# Screening films with (110) faces that contain silver for a target work function

This search looked for a crystal among 12 films with (110) faces that contain silver whose work function was 4.75 eV to within 0.06 eV. Each candidate was calculated separately with PBEsol in VASP 6.6.1.

Earlier calculations had already given mean nearest-neighbour distance for every candidate. These values are listed below.

```
candidate        crystal structure                     film  mean nearest-neighbour distance (Å)
Al5NiAg2(110)                 Pmm2                    7.0 Å                                 2.58
CoAg2Sn(110)                 F-43m                    6.7 Å                                 2.69
NiCu2Ag(110)                  P4mm                    7.6 Å                                 2.44
Co2Ag(110)                  I4/mmm                    7.5 Å                                 2.39
Al2CoAg(110)                P4/mmm                    8.1 Å                                 2.49
YAg(110)                 CsCl type                   15.2 Å                                 3.01
La2ScAg3(110)                    –   7 Å, La at the surface                                 2.89
LiCdAg2(110)               Heusler                    9.1 Å                                 2.77
CdAgPt2Pb2(110)                  –   9 Å, Ag at the surface                                 2.74
AlCoAgRu(110)                    –   8 Å, Ru at the surface                                 2.51
CdAgSb(110)           half-Heusler                    4.6 Å                                 2.73
LiScAg2(110)                     –  10 Å, Li at the surface                                 2.79
```

Candidates were picked using a trend seen in earlier results for films with (110) faces that contain silver, where those with a larger mean nearest-neighbour distance mostly showed a smaller work function.

1. Starting with CdAgPt2Pb2(110), the result was 4.49 eV.
2. The value was too low. The search moved to a smaller mean nearest-neighbour distance with CoAg2Sn(110) (2.69 Å), which gave 4.57 eV.
3. A straight line through the last two results gave about 2.58 Å for the mean nearest-neighbour distance at the target. The candidate left closest to this was Al5NiAg2(110), at 2.58 Å, and it gave 4.35 eV.
4. The result for Al5NiAg2(110) did not follow the rule of thumb and moved away from the target. Mean nearest-neighbour distance was evidently not all that mattered, and further candidates were calculated. To bring the value up toward the target, Al2CoAg(110) was taken next for its smaller mean nearest-neighbour distance of 2.49 Å. The result was 4.78 eV.

The tolerance was met with this crystal, and the search ended.